Calculations (PBEsol, VASP) are used to find at which thickness of a film with (001) faces the band gap of SiO2 (rutile) equals 2.460 eV, to within 0.006 eV. Runs are possible only at the following settings: 4, 6.7, 9.4 and 12.1 Å.

The search begins at 9.4 Å, which gives 2.450 eV. Too low, but one run does not show which way to go. At 6.7 Å, 2.358 eV is obtained. Since the last step was in the wrong direction, the next run is at 12.1 Å: 2.464 eV. This is within the tolerance, and the search ends.